Among 10 films that contain antimony, which one has an electron affinity of 4.016 eV, within 0.080 eV? I find out with PBEsol calculations in Quantum ESPRESSO 7.5, one crystal at a time.

Earlier calculations give the mean nearest-neighbour distance for each candidate, as listed here.

```
candidate,crystal structure,film,mean nearest-neighbour distance (Å)
KCdSb(100),P4/nmm,7.2 Å,3.0562
CaZn2Sb2(0001),–,"8 Å, Zn at the surface",2.8112
Al6SbAs3P2(10-10),P31m,12.0 Å,2.3979
ZnSb2O6(100),P4_2/mnm,4.7 Å,1.9342
Al2GaSbP2(010),–,"12 Å, Sb at the surface",2.3841
Ca2SbCl(11-20),P3m1,6.9 Å,2.7941
SrAl2InSb(11-20),P3m1,4.5 Å,2.8206
Ba2AgSb(110),Heusler,8.7 Å,3.4699
GaInSbAs(11-20),P3m1,4.3 Å,2.5021
Al2InSbAs2(100),Imm2,8.4 Å,2.5104
```

Among films that contain antimony, earlier results show that a larger mean nearest-neighbour distance mostly comes with a smaller electron affinity. So I use the mean nearest-neighbour distance to decide which candidate to try.

1. I start with Ca2SbCl(11-20). The calculation gives 2.873 eV.
2. The result is below the target. I therefore choose Al2GaSbP2(010), with a smaller mean nearest-neighbour distance of 2.3841 Å, and get 4.173 eV.
3. From a linear estimate through the last two results, I expect the target near a mean nearest-neighbour distance of 2.4336 Å. The closest remaining candidate is Al6SbAs3P2(10-10), at 2.3979 Å. It yields 3.908 eV.

After three runs, I have not found the crystal I am looking for. The results so far and the rule that guided the search put its mean nearest-neighbour distance between 2.3841 Å and 2.3979 Å, but none of the candidates I have not yet tried falls in that range. The closest result was for Al6SbAs3P2(10-10), at 3.908 eV.